# Adjusting biaxial strain in the (110) plane to reach a set in-plane stress for Y3InC (Pm-3m)

Task: find the biaxial strain in the (110) plane at which the in-plane stress of Y3InC (Pm-3m) reaches 2.52 GPa, within 0.50 GPa. Calculations use PBEsol in GPAW 26.7.0. Runs can only be made at the following settings: -2.4, -1.2, +1.2 and +2.4 %.

At -1.2 %, the first calculation yields -2.42 GPa. The result so far is too low, and more stretching needs more tensile stress. On that basis the search continues with +2.4 %, which returns 4.25 GPa. The last two runs, joined by a straight line, point to roughly +1.5 %. Run at +1.2 %: 2.24 GPa. This is within tolerance of the target, and the search ends.